Among 13 films that contain oxygen, one with an ionisation energy of 6.064 eV, within 0.200 eV, is sought. Candidates are calculated one at a time with PBE in Quantum ESPRESSO. Before these calculations, each structure was relaxed with r2SCAN. Values of band gap for the candidates, taken from earlier calculations:

```
candidate	crystal structure	film	band gap (eV)
NaNO2(100)	Imm2	8.9 Å	2.25
SiO2(0001)	P3_221	9.1 Å	3.86
MgZnO2(11-20)	P-6m2	7.0 Å	1.38
Y2O3(010)	Pccn	6.1 Å	2.75
ZrO2(010)	P2_1/c	7.8 Å	2.02
Sr2PdO3(001)	Immm	12.7 Å	0.27
Cs2O(11-20)	R-3m	6.2 Å	0.79
PbSO3(010)	P2_1/m	8.0 Å	2.53
Nb2O5(110)	C2/m	11.0 Å	2.40
HfSnO4(110)	I4_1md	9.6 Å	2.46
NaLaO2(11-20)	R-3m	5.4 Å	1.76
ZrSiGe2O8(010)	Cmmm	9.6 Å	1.93
LaCuO2(11-20)	R-3m	5.7 Å	1.70
```

For films that contain oxygen, earlier results link a larger band gap mostly to a higher ionisation energy. The search uses this to choose candidates.

LaCuO2(11-20) comes first and gives 3.227 eV.

To bring the value up, PbSO3(010) with a larger band gap (2.53 eV) is calculated next: 5.944 eV.

After two runs, PbSO3(010) meets the target with 5.944 eV.